**Reaching a target band gap for NaLiNb2O6 (R3) by varying the pressure**

The aim here is to find the pressure at which NaLiNb2O6 (R3) has a band gap of 3.168 eV, to within 0.004 eV, using RPBE in SIESTA. Before these calculations, all structures were relaxed with PBE. Runs can be carried out at 0, 3, 6 and 12 GPa but not in between or beyond these settings.

At 12 GPa, the starting point, the result is 3.250 eV. With the first run already at an end of the range and its value too high, there was just one direction left to go. Moving that way to 3 GPa gave 3.181 eV. A straight line through the last two runs reaches the target at about 1.3 GPa. The nearest available setting is 0 GPa, which gives 3.170 eV. That is within the tolerance, so the search stops here.

The runs discussed so far are gathered below, listed in the sequence in which they were done.

| pressure (GPa) | band gap (eV) |
|---|---|
| 12 | 3.250 |
| 3 | 3.181 |
| 0 | 3.170 |